Screening crystals of two elements for a target mean nearest-neighbour distance

Which of the 13 crystals of two elements reaches a mean nearest-neighbour distance of 2.3859 Å, within 0.0200 Å? We answer this by calculating candidates one at a time with PET-OMat-S in UPET 0.3.1. The mean atomic mass is already known for each candidate and is listed in the table below.

| candidate | structure | mean atomic mass (u) |
|---|---|---|
| In4Ni | Ccce | 104 |
| Zn3In2 | R-3m | 85 |
| InCu2 | P4/nmm | 81 |
| Fe5Co2 | C2/m | 57 |
| AgAu4 | P-1 | 179 |
| Co2Rh | I4/mcm | 74 |
| Al3Ga | Cmmm | 38 |
| MgPb | R-3m | 116 |
| InRh | CsCl type | 109 |
| Nb3Ir | Pm-3n | 118 |
| V2Co | antifluorite | 54 |
| Co3O4 | Fd-3m | 34 |
| CoCu2 | fluorite | 62 |

For crystals of two elements, previous results suggest that the mean atomic mass and the mean nearest-neighbour distance tend to rise together: a higher mean atomic mass mostly means a larger mean nearest-neighbour distance. The search makes use of this. Our first calculation was for In4Ni. Its mean nearest-neighbour distance is 2.7017 Å. The result is above the target, which points to a crystal with a lower mean atomic mass. Next is CoCu2 (62 u), giving 2.3801 Å. The result lies close enough to 2.3859 Å, which makes this crystal the one we wanted. The search ended after two runs.